## Volume per atom needed for a given pressure in Bi (Pm-3m)

At which volume per atom does Bi (Pm-3m) reach a pressure of −2.0 GPa, within 0.2 GPa? Runs with revPBE in the unnamed code answer this. The available settings are 34.519, 35.957, 37.396 and 38.834 Å³, and no others can be run.

The starting run, at 34.519 Å³, yields 2.0 GPa. Current result: too high. Because a smaller volume means a higher pressure, 37.396 Å³ is the setting to try next. The run gives −1.5 GPa. Moving further in the same direction, to 38.834 Å³: −2.7 GPa. No setting meets the target. 37.396 Å³ and 38.834 Å³ are neighbours, and −2.0 GPa lies between their results, but neither result is within tolerance. The closest is 37.396 Å³ at −1.5 GPa. A straight line between the two results reaches −2.0 GPa at about 38.0 Å³.